### Finding the share of Hg replaced by Sb that gives HgTe (zinc blende) the wanted extinction coefficient at 193 nm

What we want is the share of Hg replaced by Sb at which HgTe (zinc blende) has an extinction coefficient at 193 nm of 1.89, give or take 0.02. To find it, we run r2SCAN-L calculations in VASP 6.6.1. The runs available to us cover 0, 6.25, 12.5 and 25 %, and nothing in between.

We start at 0 % and get 2.08.
Look at where we started: an end of the range, and the value was already too high. Only one direction is left, so we go to 12.5 %, which gives 1.90.
Here the result is inside the tolerance, and the search is done after two runs.